A crystal with a chosen band gap, picked from crystals with the zinc-blende structure

Target: a band gap of 1.95 eV, within 0.06 eV. Candidates: 10 crystals with the zinc-blende structure. Each is calculated in turn with rSCAN in GPAW. Formation energy for each candidate, from earlier calculations:

```
candidate,formation energy (eV/atom)
BiTe,0.236
SiGe,0.024
CoSi,0.549
BiSb,0.276
GaP,-0.518
BP,-0.485
InN,-0.080
WN,0.135
AlSb,-0.295
ZnO,-1.633
```

For crystals with the zinc-blende structure, earlier results indicate that the band gap is mostly smaller where the formation energy is higher. The search uses this to decide which candidate to try.

1. Run 1 is SiGe. Its band gap comes out as 0.78 eV.
2. This is too low. The next candidate is GaP, whose formation energy is lower, at -0.518 eV/atom. It gives 1.91 eV.

This crystal meets the target. Done.